A value of the biaxial strain in the (001) plane is looked for at which the strain normal to the plane of CrPO4 (Cmcm) lies within 0.2 % of -1.1 %. The calculations are done in MACE with MACE-MPA-0. For this question, the settings at which runs can be carried out are -3, -1.5, +1.5 and +3 %, and no others.

At -1.5 %, the first run gives 1.2 %.

A value that is too high has been obtained. As a crystal that is stretched in a plane usually gets thinner across it, the next run is made at +3 %. This run yields -2.0 %.

The next setting is found with a straight line through the last two runs, which meets the target at about +1.7 %. At +1.5 %, the nearest setting available, a value of -1.1 % is obtained.

The result is close enough to the target, -1.1 %, and no further runs are needed. In total, three runs were made.

A complete list of the runs, in the order in which they were made, is given below.

| strain (%) | normal strain (%) |
|---|---|
| -1.5 | 1.2 |
| 3 | -2.0 |
| 1.5 | -1.1 |